## A volume per atom target and a screen of crystals of space group Pm-3n

Among 12 crystals of space group Pm-3n, which one reaches a volume per atom of 18.458 Å³, within 0.500 Å³? Candidates are calculated one by one with PET-OMat-S in UPET 0.3.1.

Each candidate's mean atomic mass is already available and listed here.

\begin{tabular}{lr}
\hline
candidate & mean atomic mass (u) \\
\hline
Nb3Pb & 121.48 \\
Nb3Bi & 121.92 \\
Nb3As & 88.41 \\
ZnNi3O4 & 38.18 \\
Tl3Au & 202.53 \\
Nb3Os & 117.24 \\
CoMo3 & 86.70 \\
Ti3Au & 85.14 \\
Cr3Ga & 56.43 \\
V3Sb & 68.65 \\
In3Au & 135.36 \\
V3Si & 45.23 \\
\hline
\end{tabular}

To pick the next candidate, it helps that earlier results for crystals of space group Pm-3n show the volume per atom mostly rising with the mean atomic mass: a higher mean atomic mass tends to mean a larger volume per atom.

A first run on CoMo3 yields 14.493 Å³.

Too low. Moving to a higher mean atomic mass, the next candidate is Nb3Pb at 121.48 u, giving 19.506 Å³.

From a linear estimate, the target should be near a mean atomic mass of 114.21 u. Among the remaining crystals, Nb3Os (117.24 u) is closest and gives 17.383 Å³.

Unfortunately the search came up empty. What I have so far, combined with the rule used to pick candidates, says the wanted mean atomic mass lies between 117.24 u and 121.48 u. None of the untried candidates falls in that range. Closest was Nb3Pb, at 19.506 Å³.